**Selection of a candidate from crystals of space group P3m1 on the basis of volume per atom**

We sought, among 10 crystals of space group P3m1, a crystal with a volume per atom of 27.021 Å³, within 0.300 Å³. The volume per atom was calculated for one candidate at a time with rev-vdW-DF2 in Quantum ESPRESSO 7.5. The candidates and their known mean atomic mass are as follows.

\begin{tabular}{lr}
\hline
candidate & mean atomic mass (u) \\
\hline
CrWSe2S2 & 76.3 \\
Ge5Se7S3 & 67.5 \\
Hf2Ge2SnC & 105.5 \\
GeBi3SbSe7 & 114.5 \\
HgPbS2 & 118.0 \\
W4Te2Se3S3 & 110.3 \\
ZrW3Te4Se4 & 122.4 \\
W2TeSe2S & 114.2 \\
Hf2W2Te7Se & 141.4 \\
Mo2Te3Se & 108.9 \\
\hline
\end{tabular}

Among crystals of space group P3m1, a higher mean atomic mass has in earlier results mostly gone with a larger volume per atom. The selection of candidates was guided accordingly.

1. The calculation for W4Te2Se3S3, the first candidate, gives 20.739 Å³.
2. Since the result is too low, a candidate with a higher mean atomic mass was selected, namely Hf2W2Te7Se (141.4 u), which gives 27.143 Å³.

This crystal meets the requirement, and no further candidates were examined.